## A screen of crystals that contain titanium by formation energy

Which of 14 crystals that contain titanium has a formation energy of -3.343 eV/atom, within 0.100 eV/atom? The formation energy is calculated for one candidate at a time. The calculations use r2SCAN in VASP.

The mean nearest-neighbour distance of every candidate is known from earlier calculations. Here they are.

```
candidate          mean nearest-neighbour distance (Å)
Ti2W5 (C2/m)                                    2.7116
Ti5Al2C3 (R-3m)                                 2.2576
Ti3TaO8 (Pmmm)                                  1.9799
TiVSi2 (Immm)                                   2.5272
Y4Ti3SnO14 (R-3m)                               2.0309
TiSn2O6 (C2)                                    1.9203
Ti2VSiC4 (P3m1)                                 1.9442
TiRuCN (R3m)                                    2.0147
TiO2 (C2/m)                                     1.8563
Ti2TaNbSi8 (Pm)                                 2.4983
LaTiTeO2 (P4/mmm)                               2.3800
Ti2AlRu3 (P4/mmm)                               2.6245
ZrTiW2N4 (I-4m2)                                2.1528
LiTiO2 (R3m)                                    2.0587
```

Among crystals that contain titanium, a larger mean nearest-neighbour distance mostly goes with a higher formation energy. Earlier results show this. We use it to pick the next candidate.

The first calculation is for Ti2AlRu3. It gives a formation energy of -0.852 eV/atom.

This lies above the target. A smaller mean nearest-neighbour distance should help. LiTiO2 is taken next, with a mean nearest-neighbour distance of 2.0587 Å. The result is -2.807 eV/atom.

A straight line through the last two results puts the target at a mean nearest-neighbour distance of about 1.9036 Å. Among the crystals left, TiSn2O6 comes nearest, at 1.9203 Å. It gives -2.249 eV/atom.

This step went the wrong way. TiSn2O6 was chosen for its mean nearest-neighbour distance, but the result moved away. The mean nearest-neighbour distance alone does not decide. The search continues. Because the result is too high, we choose TiO2 next, whose mean nearest-neighbour distance of 1.8563 Å is smaller. Its value is -3.367 eV/atom.

The value lies within the tolerance. The crystal we wanted has been found.